### The thickness of a film with (11-20) faces at which InAlN2 (P3m1) reaches the mean nearest-neighbour distance I was after

At which thickness of a film with (11-20) faces does the mean nearest-neighbour distance of InAlN2 (P3m1) come to 1.8964 Å, within 0.0002 Å? I tried to answer this with PET-MAD-S 1.6 calculations in UPET. The settings available to me were limited to 5, 6.6, 8.3 and 9.9 Å.

At 6.6 Å, the result is 1.8970 Å. That is too high, and one run does not tell me which way to go, so I tried 9.9 Å next. It gives 1.9163 Å.

Wrong direction. On the other side, at 5 Å, the result is 1.8964 Å. Since this is within the tolerance, there was no need for another run.